Our goal is a density of 4.5 g/cm³, within 0.1 g/cm³, among 10 crystals that contain oxygen. We compute the density of one candidate after another with PW91 in SIESTA.

Below we list the mean atomic mass of the candidates, known beforehand.

| candidate | structure | mean atomic mass (u) |
|---|---|---|
| Sr2ZrSnO6 | P4/mmm | 48.1 |
| TiSi3O8 | C222 | 21.7 |
| LiMnPO4 | Fdd2 | 22.4 |
| LiIO3 | P6_3 | 36.4 |
| Ba2LaTaO6 | R-3 | 69.1 |
| GeO2 | P3_121 | 34.9 |
| ZrZnO3 | C2/m | 40.9 |
| NaLiTaNbO6 | R3 | 40.0 |
| BaSrHf2O6 | Fm-3m | 67.8 |
| Sr3ZrHf2O9 | Cmmm | 57.0 |

Earlier results on crystals that contain oxygen point to a trend: where the mean atomic mass is higher, the density is mostly higher. This trend guides the choice. Our first choice, NaLiTaNbO6, yields 5.4 g/cm³. That is too high, so we turn to a crystal with a lower mean atomic mass: GeO2, with 34.9 u. It gives 4.1 g/cm³. A linear estimate from the last two results points to a mean atomic mass of about 36.5 u. We take LiIO3, at 36.4 u the closest remaining candidate, and obtain 4.5 g/cm³. The result lies within the tolerance of the target, which makes this the crystal we seek.